## Selecting from crystals that contain aluminium by effective electron mass

Among 9 crystals that contain aluminium, one with an effective electron mass within 0.010 mₑ of 0.229 mₑ is sought. Calculations with PBEsol+D3 in SIESTA are run for one candidate at a time.

Listed below is the minimum direct gap of the candidates, as found in earlier calculations.

```
candidate           minimum direct gap (eV)
AlGa4As4P (Cm)                        1.081
AlGaIn2O6 (P-6m2)                     2.020
GaAlP2 (P3m1)                         1.635
Mg2AlCuSe4 (I-42m)                    1.593
Al2InSb3 (P3m1)                       0.785
AlIn4AsP4 (Cm)                        0.872
Al2SeS (P6_3mc)                       2.239
AlBN2 (P-4m2)                         2.934
Al2GaAs3 (I-4m2)                      1.355
```

The choice of candidates follows a pattern seen in earlier results for crystals that contain aluminium: a larger minimum direct gap mostly comes with a larger effective electron mass.

1. For Mg2AlCuSe4, the first candidate, the result is 0.151 mₑ.
2. The result falls short of the target. Moving to a larger minimum direct gap, the next candidate is AlGaIn2O6 (2.020 eV), which gives 0.225 mₑ.

This is the crystal that was looked for, so the search ends here.